# Finding the biaxial strain in the (0001) plane that gives W4Se5S3 (P3m1) a chosen volume per atom

Which biaxial strain in the (0001) plane gives W4Se5S3 (P3m1) a volume per atom of 19.04 Å³, within 0.06 Å³? To find out, we calculate the volume per atom with r2SCAN+D3(BJ) in VASP at several settings. The choice is restricted to -2, -1, 0, +1 and +2 %, since these are the only settings at which a run can be made.

Our first calculation is made at −2 %. It gives 18.91 Å³.

So far the value is too low. Physics gives a clear hint here: stretching a crystal usually gives it more volume. Following that hint, we move to −1 % and obtain 19.22 Å³. Linear interpolation between −2 % and −1 % suggests the target of 19.04 Å³ would be reached at about −1.6 %, but that is not one of the available settings. Neither −2 % nor −1 % lands within the tolerance. The closer one is −2 %, which gives 18.91 Å³.